## Finding the strain along [001] under uniaxial stress that gives Al2Ni4BiSb (Pm) a chosen uniaxial stress

Using UPET with PET-OMat-S, we search for the strain along [001] under uniaxial stress at which Al2Ni4BiSb (Pm) reaches a uniaxial stress of -0.5 GPa, within 0.1 GPa. Calculations are available only at the following settings: -1, -0.5, +0.5 and +1 %.

Our starting point is -1 %, which gives -0.9 GPa. The value so far is too low. Since more stretching needs more tensile stress, the next setting should lie on the side this indicates, so we try -0.5 %. It gives -0.5 GPa. The search therefore ends after two runs, since the result is within the tolerance.